**Searching among crystals that contain tellurium for a given volume per atom**

The task is to find, among 14 crystals that contain tellurium, one whose volume per atom is 26.38 Å³ within 0.50 Å³. Candidates are calculated one by one with rev-vdW-DF2, using VASP 6.6.1. As a guide, the known mean atomic mass of each candidate is collected in the table that follows.

| candidate | mean atomic mass (u) |
|---|---|
| ZrTi3Te3Se5 (P3m1) | 84.4 |
| Pb2TeS (Pmmm) | 143.5 |
| Re2Te3S (P3m1) | 131.2 |
| MoSnTe4 (P-6m2) | 120.8 |
| Bi4Sb2Te3Se4S2 (P-1) | 122.8 |
| FeTe (NiAs type) | 91.7 |
| Te3Se4O5 (Amm2) | 64.9 |
| GaSbTeSe2 (R3m) | 95.4 |
| AlGe2SbTe5 (P3m1) | 103.6 |
| TiSn2Te6 (C2/m) | 116.8 |
| Au2TeO3 (Pma2) | 94.9 |
| Al2GeTe4 (R-3m) | 91.0 |
| BiSbTe3 (P3m1) | 142.7 |
| As2Te2Se (R-3m) | 96.8 |

Earlier results for crystals that contain tellurium show that those with a higher mean atomic mass mostly have a larger volume per atom. This trend guides the choice of candidates.

For ZrTi3Te3Se5, the first candidate, the calculation gives 24.22 Å³. Being too low, the value points to a higher mean atomic mass. Accordingly, Au2TeO3 (94.9 u) is calculated next, giving 17.03 Å³. Here the rule of thumb fails, as the value for Au2TeO3 has moved away from the target. Other factors besides the mean atomic mass must play a part, and further candidates are needed. With the last value too low, BiSbTe3 is taken next, as its mean atomic mass (142.7 u) is higher. The calculation yields 33.69 Å³. Drawing a straight line through the last two points, one expects the target at a mean atomic mass of roughly 121.7 u. The nearest remaining crystal is MoSnTe4, with 120.8 u, which yields 28.08 Å³. Fitting a straight line to the last two results gives about 114.2 u as the mean atomic mass for the target. With 116.8 u, TiSn2Te6 is the nearest candidate left, and it comes out at 30.29 Å³. Against expectation, the calculation for TiSn2Te6 leads away from the target. Since the mean atomic mass does not account for everything, more candidates have to be tried. Since the value exceeds the target, the search moves to As2Te2Se, whose mean atomic mass of 96.8 u is lower. Its result is 26.56 Å³. Since this falls within the tolerance, the search is complete and this crystal is the answer.